For ScGaN2 (P3m1), we search for the pressure that gives a density of 4.774 g/cm³ within 0.008 g/cm³. The runs use LDA in CP2K. Calculations are available only at 0, 1.5, 3 and 6 GPa.

At 6 GPa, the result is 4.904 g/cm³. The value so far is too high. Since pressure raises the density, the next run uses 3 GPa. It gives 4.821 g/cm³.

A linear estimate from the last two runs gives about 1.3 GPa. We run at 1.5 GPa, the closest setting, and obtain 4.779 g/cm³. The target is reached within the tolerance. In total, three runs were made.